Adjusting the biaxial strain in its plane to set the electron affinity of BiSbTe3 (single layer)

Using PBEsol in GPAW, we look for the biaxial strain in its plane that gives BiSbTe3 (single layer) an electron affinity of 4.131 eV, within 0.050 eV. Calculations are available only at the following settings: -3, -1.5, 0, +1.5 and +3 %.

At -3 %, the starting point, the result is 3.845 eV. Because the opening run used a setting at the end of the range and fell short, every remaining candidate lies on a single side of it. We take -1.5 % next and obtain 4.108 eV. With this result inside the tolerance, the search is complete. It took two runs.